At which biaxial strain in the (0001) plane does the volume per atom of CdHgTeS (P3m1) come to 29.239 Å³, within 0.060 Å³? We find out with Stillinger-Weber in LAMMPS 22 Jul 2025. Our data set gives results at -0.8, 0, +0.8 and +1.6 % only.

At 0 % the calculation gives 29.114 Å³. Here stretching a crystal usually gives it more volume. Our result is too low, so +1.6 % is the sensible next step. It yields 29.670 Å³. The target lies between the results at 0 % and +1.6 %. So we try +0.8 %, between the two. It gives 29.392 Å³. Two neighbouring settings, 0 % and +0.8 %, enclose the target of 29.239 Å³. Still, both results miss the tolerance, and no setting lies between them. We take 0 % as the closest, at 29.114 Å³. The straight-line estimate for the target is about +0.36 %.